# W2TeO9 (Cmmm): finding the strain along [100] under uniaxial stress that gives a chosen volume per atom

This search looks for the strain along [100] under uniaxial stress that brings the volume per atom of W2TeO9 (Cmmm) to 15.007 Å³, with a tolerance of 0.020 Å³, using PBE calculations run in the unnamed plane-wave code. Only the settings -3.6, -2.4, -1.2 and 0 % were available for the runs.

The initial setting is -2.4 %, and it gives 14.872 Å³. Because stretching a crystal usually gives it more volume, a result that is too low tells us which side of the range to try next. We therefore choose -1.2 % and obtain 15.003 Å³. The search is therefore complete after two runs.